Using Quantum ESPRESSO with PBEsol, a series of runs is made to locate the share of Mg replaced by Zn at which the volume per atom of MgO (rock salt) matches 9.56 Å³ to within 0.02 Å³. The set of permitted settings is limited to 0, 25, 50, 75 and 100 %, and any run must use one of these.

The search begins at 0 %, where the value is 9.36 Å³. Next is 25 %, which gives 9.46 Å³. It was chosen because the first run, at an extreme of the range, gave a value below the target, so only one side of the range was left to search. The last two points, joined by a straight line, meet the target at around 50 %. Taking the nearest available setting, 50 %, the result is 9.55 Å³. This run, at 50 %, gives 9.55 Å³, which is close enough to 9.56 Å³. The search took three runs.